Search among crystals of space group P4mm that contain carbon for a given density of states near the Fermi level

Which of the 9 crystals of space group P4mm that contain carbon reaches a density of states near the Fermi level of 0.69 states/eV per atom, within 0.02 states/eV per atom? To answer this, r2SCAN calculations in VASP are run for one candidate at a time. Relaxation of the crystal structures had been done beforehand with PBEsol. Known in advance, the mean atomic mass of the candidates is shown below.

```
candidate    mean atomic mass (u)
Mn3In2Ru3C2                    72
HfTi3CN3                       47
Mg2Fe3Co3C2                    42
KTi2PC                         36
Cd2Fe3Co3C2                    59
HfSi3CN3                       40
HfV3CN3                        48
Zn2Fe3Co3C2                    50
Na2Ni2CS                       35
```

Earlier results for crystals of space group P4mm that contain carbon show that those with a higher mean atomic mass mostly have a higher density of states near the Fermi level, and this guides the choice.

For Zn2Fe3Co3C2, the first candidate, the density of states near the Fermi level comes out as 0.65 states/eV per atom.

With the result too low, Cd2Fe3Co3C2 is chosen for its higher mean atomic mass of 59 u. It yields 0.70 states/eV per atom.

With this result, the crystal sought has been found.